There are 12 crystals of space group P2_1/m to choose from, and the aim is a volume per atom of 9.648 Å³, within 0.500 Å³. Each candidate's volume per atom is computed separately at the PBE level in VASP. The candidates, together with their mean atomic mass, already known, are set out below.

| candidate | mean atomic mass (u) |
|---|---|
| Ga2AsP | 61.34 |
| Ni3SnAs2P5 | 54.50 |
| MoSiGe | 65.55 |
| In6Se7 | 95.52 |
| CoPtSi2 | 77.55 |
| MnZnGe | 64.32 |
| Mg3ZnO4 | 25.29 |
| FeCoB2 | 34.10 |
| CaMgH4 | 11.40 |
| ZrSi2N4 | 29.06 |
| ZrHfO4 | 55.62 |
| SiGe2P4 | 42.46 |

Among crystals of space group P2_1/m, a higher mean atomic mass has generally gone together with a larger volume per atom in earlier results. The search makes use of this.

1. First in line is In6Se7, with a calculated volume per atom of 27.211 Å³.
2. The next candidate, Mg3ZnO4, has a lower mean atomic mass, namely 25.29 u, since the last result was too high. Its value is 9.735 Å³.

As the value lies within the tolerance of the target, this crystal is the one sought, found after two runs.